Task: find the biaxial strain in the (0001) plane at which the mean nearest-neighbour distance of SiO2 (P6_222) reaches 1.5998 Å, within 0.0005 Å. Calculations with Vashishta in LAMMPS answer this. The available settings are -1, -0.5, 0, +0.5 and +1 %, and nothing in between can be run.

Starting at 0 % yields 1.5950 Å. So far the result is too low, and stretching a crystal usually moves its atoms apart. That points to +0.5 %, which gives 1.5970 Å.

The last two results, joined by a straight line, point to about +1.20 %. At +1 %, the closest setting, the value is 1.5998 Å. Here the search ends, since the result is within the tolerance.